## Finding the right share of Pb replaced by P for a target mean nearest-neighbour distance in KPb2 (cubic Laves)

Using r2SCAN in GPAW 26.7.0, I looked for the share of Pb replaced by P at which the mean nearest-neighbour distance of KPb2 (cubic Laves) equals 3.45 Å to within 0.04 Å. Only the following settings could be computed: 0, 25, 50, 75 and 100 %.

I began with 50 %, which gives 3.19 Å. Too low, but a single run does not show which way the value moves. A second run at 75 % gives 3.08 Å. Since that went the wrong way, I switched to 25 % on the other side, which gives 3.34 Å. Fitting a straight line to the last two runs points to about 4 %. The nearest setting, 0 %, gives 3.54 Å. Here the search comes up empty. The results for 0 % and 25 %, two neighbouring settings, lie on either side of the target of 3.45 Å, but both fall outside the tolerance. 0 % is the closer, giving 3.54 Å, and a straight line between the two reaches the target near 11 %.